Among 12 crystals that contain calcium, a crystal is sought whose band gap is 3.92 eV ± 0.10 eV. Candidates are calculated one by one with PBE in GPAW.

Earlier calculations give the following values of formation energy for the candidates.

| candidate | structure | formation energy (eV/atom) |
|---|---|---|
| CsCa4AsO3 | P-6m2 | -1.88 |
| CaLiAlSb2 | Pmmm | -0.11 |
| CaHgI2F2 | R-3m | -1.68 |
| K2Ca2AsP | P4mm | -0.83 |
| CaPbO2 | P-6m2 | -1.80 |
| CaZnAsI | Pmm2 | -0.76 |
| CaZn6CdS8 | P-42m | -0.90 |
| Ca6AlAu | C2/m | -0.20 |
| Ca2TiSnO6 | Pmm2 | -2.58 |
| BaCaAl2Ga6 | C222 | -0.35 |
| Ca2HfSnO6 | I4/m | -2.73 |
| Ca2TaBiO6 | I4/m | -2.42 |

The choice is guided by earlier results for crystals that contain calcium, in which a higher formation energy was mostly accompanied by a smaller band gap.

Calculation begins with CaLiAlSb2, which gives 0.00 eV. The result falls short of the target. The next candidate has a lower formation energy: Ca2HfSnO6 (-2.73 eV/atom), giving 3.97 eV. With this result the crystal matches the target of 3.92 eV within the tolerance, and the search stops.